**MgZn2O3 (P-3m1): mean nearest-neighbour distance against biaxial strain in the (0001) plane**

Runs in SevenNet 0.13.0 with SevenNet-0 are used to find the biaxial strain in the (0001) plane at which the mean nearest-neighbour distance of MgZn2O3 (P-3m1) comes to 2.1506 Å, to within 0.0030 Å. Calculations are limited to 0, +1.5, +3 and +4.5 %.

The first run, at +4.5 %, gives 2.1873 Å. The value so far is too high. Since stretching a crystal usually moves its atoms apart, the next setting is +1.5 %, on the side this points to. It gives 2.1588 Å. Drawing a straight line through the last two results puts the target near +0.6 %. At 0 %, the nearest available, the value is 2.1451 Å. No setting meets the tolerance. The target of 2.1506 Å lies between the results for 0 % and +1.5 %, which are neighbouring settings, but neither is close enough. The nearer is 0 %, at 2.1451 Å. A straight line between the two results reaches 2.1506 Å at about +0.6 %.